At which strain along [11-20] under uniaxial stress does the minimum direct gap of MoSeS (R3m) come to 1.66 eV, to within 0.01 eV? We answer this question with SCAN calculations in VASP 6.6.1. The crystal structures used here had previously been relaxed with PBE+D3(BJ). Calculations are available only at the following settings: 0, +1, +2 and +3 %.

The calculation at 0 %, our starting point, gives 1.76 eV. The first run was made at the extreme setting, and the value obtained is too high. Only settings on one side remain, so +1 % is taken next. It gives 1.72 eV. We have moved the right way but have not yet gone far enough. A run at +3 % gives 1.61 eV. A linear estimate from the last two results places the target near +2.1 %. We therefore run at +2 %, the nearest setting available, and obtain 1.66 eV. The result is within the tolerance, so the target of 1.66 eV is met and no further runs are needed.

All of the runs described so far are summarised below in the order of their execution.

| strain (%) | minimum direct gap (eV) |
|---|---|
| 0 | 1.76 |
| 1 | 1.72 |
| 3 | 1.61 |
| 2 | 1.66 |